Which of 8 crystals that contain magnesium has an effective electron mass of 0.13 mₑ, within 0.01 mₑ? The effective electron mass is calculated with SCAN in GPAW for one candidate at a time. The crystal structures had been relaxed beforehand with PBE. From earlier calculations, the minimum direct gaps of the candidates are as follows.

| candidate | structure | minimum direct gap (eV) |
|---|---|---|
| SrMg2As2 | P-3m1 | 2.09 |
| MgGeN2 | P3m1 | 0.35 |
| SrMg2Bi2 | P-3m1 | 0.67 |
| MgHg3S4 | Amm2 | 0.41 |
| SrMg2P2 | P-3m1 | 2.68 |
| SrMg2Sb2 | P-3m1 | 1.96 |
| Mg2GeSnO6 | R3 | 2.96 |
| MgZn2CdSe4 | P-42m | 1.69 |

Earlier results for crystals that contain magnesium show that those with a larger minimum direct gap mostly have a larger effective electron mass. This relation guides the choice among the candidates.

First, Mg2GeSnO6 is calculated. Its effective electron mass comes out as 0.33 mₑ. To bring the value down, a crystal with a smaller minimum direct gap is needed. MgZn2CdSe4, with 1.69 eV, gives 0.13 mₑ. This crystal meets the target, and the search ends after two runs.